The target is a volume per atom of 11.114 Å³ for HfSi2SnO8 (P2), with an accepted deviation of 0.020 Å³. The required biaxial strain in the (010) plane is found from a series of r2SCAN calculations in VASP 6.6.1. No setting other than -1, 0, +1 and +2 % can be used in a run.

At 0 %, a value of 10.900 Å³ is obtained in the first run. The next setting is +2 %, since the value so far is too low and stretching a crystal usually gives it more volume. The run with +2 % returns 11.123 Å³. This result is accepted as within the tolerance, and the search is concluded. If the results are interpolated, a value of exactly 11.114 Å³ corresponds to a setting of about +1.92 %.